We run VASP with PBEsol on CaTaFe4 (F-43m) and change the biaxial strain in the (001) plane until the mean nearest-neighbour distance lands on 2.547 Å, within 0.002 Å. The runs are limited to 0, +1, +2 and +3 %, and nothing in between.

Our first try is at 0 %, and it comes out at 2.566 Å.
Starting at an end of the range, we get a value that is too high. That leaves one direction to search in. +1 % comes next and gives 2.556 Å.
If we draw a straight line through the last two points, it reaches the target near +1.9 %. We run the closest available setting, +2 %, and get 2.546 Å.
Close enough: the result sits within the tolerance, so the search ends here.

This table collects the runs described above, in the order we did them.

| strain (%) | mean nearest-neighbour distance (Å) |
|---|---|
| 0 | 2.566 |
| 1 | 2.556 |
| 2 | 2.546 |